### Si3Ge7 (Imm2): finding the right share of Si replaced by Sn for a target bulk modulus

So for Si3Ge7 (Imm2), we're looking for the share of Si replaced by Sn where the bulk modulus comes out at 49 GPa, within 1 GPa. The runs are PET-OMat-S, done in UPET. The choices are 0, 33.3, 66.7 and 100 %. Those are the only settings we can run.

We start at 33.3 %. That gives 58 GPa. We're above the target. Which way to move? One run can't say. So we try 66.7 %, and get 52 GPa. Good direction. Not enough, though. We push on to 100 % and get 48 GPa. Close enough to 49 GPa. We can stop. Interpolating between runs, exactly 49 GPa would come at roughly 91.7 %.